The search covered 12 crystals that contain manganese, and the aim was a Debye temperature of 292.9 K, within 20.0 K. The Debye temperature was obtained for each candidate in turn with MACE-MPA-0 in MACE.

Earlier calculations had already given the volume per atom for every candidate. These values are collected below.

| candidate | volume per atom (Å³) |
|---|---|
| MnCd3O4 (Pm-3m) | 13.155 |
| Mn3Cu3Sn2 (Amm2) | 14.901 |
| NbVMn (Imma) | 14.408 |
| MnCrS2 (Imm2) | 16.128 |
| MgTi4MnO8 (F-43m) | 11.380 |
| YMn6Ge4Sn2 (P-6m2) | 15.992 |
| MnAlFeNi (F-43m) | 11.856 |
| Mn2PdPt (Pmmm) | 15.141 |
| MnP2O6 (P-31m) | 9.609 |
| MnCo2NiB4 (Pm) | 7.894 |
| Ti2MnZnO6 (R3) | 11.068 |
| TiMn3O6 (R3) | 11.054 |

Earlier results for crystals that contain manganese had shown that those with a larger volume per atom mostly had a lower Debye temperature, and this guided the choice.

The first candidate was MnAlFeNi, whose Debye temperature came out at 490.2 K.

The result exceeded the target, and a candidate with a larger volume per atom was chosen, Mn2PdPt at 15.141 Å³. This gave 287.2 K.

This crystal matched the target, and the search was complete after two runs.